Question: at what pressure is the minimum direct gap of Si3N4 (I-43d) equal to 4.11 eV, within 0.01 eV? Method: WC calculations with SIESTA. Keep in mind that runs can be done at 0, 4, 8, 12 and 16 GPa and nowhere in between.

Start with 0 GPa: the result is 4.03 eV. The first result, taken at an end of the range, was too low. That leaves settings on one side only, so we go on with 8 GPa, which yields 4.12 eV. The result is within the tolerance, so no more runs are needed. The search took two runs.